Target: a strain normal to the plane of −0.93 % for ScAlGaInN4 (Imma), within 0.09 %, reached by adjusting the biaxial strain in the (010) plane. Each run is a PET-OMat-S calculation in UPET. Runs can be performed at the following settings only: -1.6, -0.8, +0.8 and +1.6 %.

First, +0.8 % is tried, giving −0.48 %.
The value so far is too high. Since a crystal that is stretched in a plane usually gets thinner across it, +1.6 % was run next. It gave −0.88 %.
This is within the tolerance of the target, and the search ends.